**Selecting from crystals of space group Pmm2 by maximum atomic spin moment**

We look for a crystal among 9 crystals of space group Pmm2 whose maximum atomic spin moment is 3.982 μB, to within 0.040 μB. Each candidate is calculated in turn with PBE, using CP2K. Previous calculations have established the mean nearest-neighbour distance of each candidate. These values are collected here.

```
candidate	mean nearest-neighbour distance (Å)
TiCo3Ni3W	2.5188
Ti3Al3Ru2	2.6298
ZrHf2VO8	2.0255
KTiSO	2.2373
TaFePb2O6	2.0454
KTiSeO	2.2767
CoIrSiGe	2.4078
ZrRuPb2O6	2.1147
CoPtSiGe	2.3960
```

Since earlier results for crystals of space group Pmm2 show that a larger mean nearest-neighbour distance mostly goes with a smaller maximum atomic spin moment, the mean nearest-neighbour distance serves as a guide in this search.

1. A first calculation, for CoPtSiGe, yields 0.570 μB.
2. Since the value is too low, the next candidate is TaFePb2O6, with a smaller mean nearest-neighbour distance of 2.0454 Å. Its result is 3.956 μB.

This is the crystal that was looked for, so the search ends here.